Target minimum direct gap for Sc3AlGa2N6 (P3m1): a search over biaxial strain in the (0001) plane

Question: what biaxial strain in the (0001) plane gives Sc3AlGa2N6 (P3m1) a minimum direct gap of 2.632 eV, within 0.030 eV? The runs below use WC as implemented in GPAW. The geometries come from an earlier relaxation with PBE. Available settings: -1.5, 0, +1.5 and +3 %. Calculations at other settings are not possible.

I start at 0 % and obtain 2.560 eV. Too low so far. I probe +1.5 % to see which way the value moves, and obtain 2.374 eV.

Wrong direction. I switch to -1.5 % on the other side and get 2.650 eV. It matches the target of 2.632 eV within the tolerance. Search complete. I estimate by interpolation that exactly 2.632 eV corresponds to about -1.20 %.